**Finding a crystal with a chosen bulk modulus among crystals that contain germanium**

Using VASP with AM05, I determine which of 9 crystals that contain germanium has a bulk modulus of 147.65 GPa, to within 3.00 GPa, by calculating one candidate after another. For each candidate the formation energy is available from earlier calculations and is listed here.

```
candidate              formation energy (eV/atom)
SiGe (zinc blende)                           0.02
TiPdGe (half-Heusler)                       -0.64
ZrPdGe (half-Heusler)                       -0.81
HfPdGe (half-Heusler)                       -0.75
SiGe (wurtzite)                              0.03
SiGe (R-3m)                                  0.02
SiGe (NiAs type)                             0.27
GeSn (zinc blende)                           0.02
SiGe (Pmc2_1)                                0.02
```

Earlier results for crystals that contain germanium show that those with a higher formation energy mostly have a lower bulk modulus. I use this to guide the choice of the next candidate. For the first candidate, SiGe (zinc blende), the result is 79.81 GPa. With the result below the target, I go to a lower formation energy and calculate HfPdGe (-0.75 eV/atom). It gives 150.93 GPa. Drawing a straight line through the last two results gives a formation energy of about -0.71 eV/atom for the target. Of those left, TiPdGe is closest, at -0.64 eV/atom. The result is 148.86 GPa. This crystal is the one I was looking for, so the search ends here.